Locating the pressure at which TaNbAl6 (C2/m) attains a prescribed lattice parameter c

We ask what pressure brings the lattice parameter c of TaNbAl6 (C2/m) to 7.528 Å, allowing a deviation of 0.006 Å. The answer is sought through calculations with MACE-MPA-0 in MACE 0.3.16. It should be kept in mind that the available settings are restricted to 0, 2, 4 and 8 GPa, and no calculation can be performed between or beyond them.

We begin at 0 GPa, where the calculation gives 7.556 Å. It is known that pressure usually shortens the lattice parameters. With the current value too high, this fixes the side on which the search must continue, and the run with 4 GPa returned 7.498 Å. The last two runs, joined by a straight line, suggest that the target is reached at about 1.9 GPa. We therefore take 2 GPa, the nearest setting, and obtain 7.526 Å. This lies within the tolerance, and the search ends here.